Adjustment of biaxial strain in the (11-20) plane to set the minimum direct gap of MgZnCdO3 (P3m1)

This section finds, by PBE+D3(BJ) calculations in Quantum ESPRESSO 7.5, the biaxial strain in the (11-20) plane at which the minimum direct gap of MgZnCdO3 (P3m1) comes within 0.01 eV of 0.94 eV. Structures: relaxed with PBEsol prior to the calculations reported here. Calculations are available only at -2, -1, 0, +1 and +2 %.

An initial calculation at −1 % gives 1.17 eV.

The result lies above the target. To find out which way the value moves, a run at 0 % is made, giving 1.14 eV.

Right direction, insufficient step. Continuing to +2 % gives 0.94 eV.

The deviation from the target 0.94 eV is within the tolerance, so the search stops here.